### Finding the biaxial strain in the (001) plane at which KTaO3 (cubic perovskite) has the minimum direct gap we want

Which biaxial strain in the (001) plane brings the minimum direct gap of KTaO3 (cubic perovskite) to 4.73 eV? We accept anything within 0.02 eV. To find out, we run PBE0 in VASP. Before these calculations, the crystal structures had been relaxed. The method for that was PBE. The catch is that runs exist for -2, -1, 0, +1 and +2 % and for nothing in between.

First try: 0 %. That gives 4.82 eV. The value is above the target. We do not yet know the direction, so the next run is at +1 %. That gives 4.76 eV.

The trend is right. We just need more of it, so we run at +2 %. That gives 4.68 eV. The search ends without a match. The results for +1 % and +2 % lie on either side of 4.73 eV. These settings are neighbours, and neither is within the tolerance. +1 % is closest, with 4.76 eV. Between them, a straight line crosses the target at about +1.4 %.